## Finding a crystal with a given longitudinal speed of sound among crystals of three elements

Goal: a longitudinal speed of sound of 8.27 km/s (tolerance 0.20 km/s) among 15 crystals of three elements. Method: PET-MAD-S 1.6 in UPET, one candidate per run.

The volume per atom of each candidate is known from earlier calculations and is listed below.

| candidate | structure | volume per atom (Å³) |
|---|---|---|
| Mg3Zn5Te8 | Pm | 30.4 |
| In2AsP | R3m | 27.0 |
| ScVN2 | R-3m | 9.7 |
| Y2Sc3N5 | I4/mmm | 12.8 |
| GaAlP2 | P-4m2 | 20.4 |
| TaRuP2 | Pmm2 | 14.6 |
| BaSrBi | I4/mmm | 41.4 |
| Si2Ge3Sn | Cmc2_1 | 23.5 |
| GaIn2P3 | P3m1 | 23.9 |
| HfWC | P3m1 | 13.8 |
| Cu3AgBr4 | P-43m | 24.3 |
| Ga2BN3 | R3 | 9.3 |
| Cu2PdH2 | I4/mmm | 8.7 |
| CdPb2Se3 | P-3m1 | 27.2 |
| Sr4H7F | P-43m | 16.4 |

I guide the choice by a trend seen in earlier results for crystals of three elements: those with a larger volume per atom mostly have a lower longitudinal speed of sound.

Starting candidate: GaAlP2, result 6.67 km/s.

To bring the value up, I picked Y2Sc3N5, with a smaller volume per atom (12.8 Å³), and got 8.38 km/s.

That matches the target of 8.27 km/s within the tolerance, so this is the crystal I was after.